We want the pressure at which the density of GaSb (zinc blende) comes to 5.78 g/cm³, give or take 0.02 g/cm³, and we are finding it with MS2 in GPAW 26.7.0. The available settings are 0, 1, 2, 3 and 4 GPa, and nothing in between can be run.

At 0 GPa, the starting point, the result is 5.58 g/cm³. Our current value is too low, and pressure raises the density. That tells us which side to search, so the next setting was 1 GPa, giving 5.68 g/cm³. A linear estimate from the last two runs points to about 2.0 GPa. The nearest available setting is 2 GPa, and it gives 5.77 g/cm³. That result falls inside the tolerance, which completes the search.